This memo tracks a search through 10 crystals of space group I4mm for an elastic constant C11 of 184.58 GPa, within 20.00 GPa. Each candidate is run separately with PET-OMAD-S in UPET.

From earlier calculations, the candidates have the following values of formation energy:

\begin{tabular}{lr}
\hline
candidate & formation energy (eV/atom) \\
\hline
Zr2NbCN2 & -1.42 \\
Ti3NbGe2 & -0.63 \\
ZrIrSi3 & -0.62 \\
Ti2NbCN2 & -1.43 \\
Cs2GeI5Br & -1.01 \\
Zr2Hf2TiN5 & -1.93 \\
Pt6BiSb & -0.11 \\
SrMg2InSn & -0.41 \\
Hf2NbCN2 & -1.44 \\
TiTaVC3 & -0.73 \\
\hline
\end{tabular}

Among crystals of space group I4mm, those with a higher formation energy mostly have a lower elastic constant C11, judging by earlier results. That shapes which candidate we try.

For the first candidate, SrMg2InSn, the elastic constant C11 is 56.17 GPa.

The result is below target, so a lower formation energy is called for. TiTaVC3 has −0.73 eV/atom and comes out at 509.02 GPa.

The straight line through the two most recent results hits the target at about −0.50 eV/atom in formation energy. Nearest remaining is ZrIrSi3, at −0.62 eV/atom, giving 196.99 GPa.

That matches the target of 184.58 GPa, and the search ends with this crystal.